# Adjusting thickness of a film with (0001) faces to reach a set mean nearest-neighbour distance for Li3Ga2 (R-3m)

Aim: find the thickness of a film with (0001) faces at which Li3Ga2 (R-3m) has a mean nearest-neighbour distance of 2.5957 Å, within 0.0020 Å. Calculations with PET-OMAD-S in UPET. Runs can be set up at 4.6, 9.2, 13.8 and 18.4 Å. Intermediate settings are not possible.

Run 1, at 9.2 Å, gives 2.5712 Å.

Below target. To find the direction, a second run at 18.4 Å: 2.6058 Å.

The target lies between the results at 9.2 Å and 18.4 Å. Next run at 13.8 Å, between them: 2.5959 Å.

The target was 2.5957 Å, and this result is within tolerance. Done.